### Locating a prescribed surface energy among films with (010) faces

This section reports on a search among 13 films with (010) faces for one with a surface energy of 0.851 J/m², with a tolerance of 0.010 J/m². Each candidate is calculated in turn with Stillinger-Weber in LAMMPS 22 Jul 2025. Earlier calculations provide the mean nearest-neighbour distance for every candidate, as set out in the following table.

| candidate | crystal structure | film | mean nearest-neighbour distance (Å) |
|---|---|---|---|
| Zn2Cd3Se3S2(010) | Cm | 8.3 Å | 2.449 |
| Zn5HgTe6(010) | Cm | 6.5 Å | 2.655 |
| Zn4TeSeS2(010) | Cm | 10.1 Å | 2.410 |
| Zn5Te4Se(010) | Cm | 8.5 Å | 2.568 |
| Zn3SeS2(010) | Imm2 | 17.3 Å | 2.374 |
| Hg4TeSeS2(010) | Cm | 10.8 Å | 2.582 |
| Zn2Cd3TeSe4(010) | Cm | 8.6 Å | 2.540 |
| Cd4HgTe4Se(010) | Imm2 | 11.4 Å | 2.737 |
| ZnCdSeS(010) | Pmc2_1 | 21.1 Å | 2.444 |
| Zn2CdSe3(010) | Imm2 | 6.2 Å | 2.485 |
| Hg3SeS2(010) | Cm | 19.0 Å | 2.552 |
| ZnCd2Se2S(010) | Cm | 8.4 Å | 2.455 |
| Cd2SeS(010) | Pmc2_1 | 14.6 Å | 2.552 |

Among films with (010) faces, earlier results indicate that a larger mean nearest-neighbour distance mostly goes with a lower surface energy. The selection of candidates is guided accordingly.

The first candidate is Zn5Te4Se(010), whose surface energy comes out as 0.746 J/m².

Since the value falls short of the target, the next candidate was chosen with a smaller mean nearest-neighbour distance. This is Zn2CdSe3(010), at 2.485 Å, and the result was 0.907 J/m².

A straight line through the last two results places the target at a mean nearest-neighbour distance of about 2.514 Å. Of the remaining candidates, Zn2Cd3TeSe4(010) comes nearest, at 2.540 Å, and it gave 0.783 J/m².

The search has concluded without a match. On the basis of the results so far and the rule that guided the search, the wanted crystal should have a mean nearest-neighbour distance between 2.485 Å and 2.540 Å, but none of the untried candidates falls in that interval. The closest result was that of Zn2CdSe3(010), at 0.907 J/m².